For Hf4Tl3 (P6/mmm), the share of Tl replaced by Sn that brings the density of states near the Fermi level to 0.411 states/eV per atom within 0.010 states/eV per atom was sought through calculations with SCAN in VASP. The structures used had been relaxed beforehand with PBEsol. Runs are restricted to the settings 0, 33.3, 66.7 and 100 %.

Initially, a value of 0.504 states/eV per atom was obtained at 66.7 %.

The result exceeds the target. Since one run cannot indicate the direction, a further run was made at 0 %, which yielded 0.334 states/eV per atom.

By a linear estimate, the target is reached at about 30 %. The run at the nearest setting, 33.3 %, yielded 0.406 states/eV per atom.

This lies within the tolerance, and the search was ended after three runs.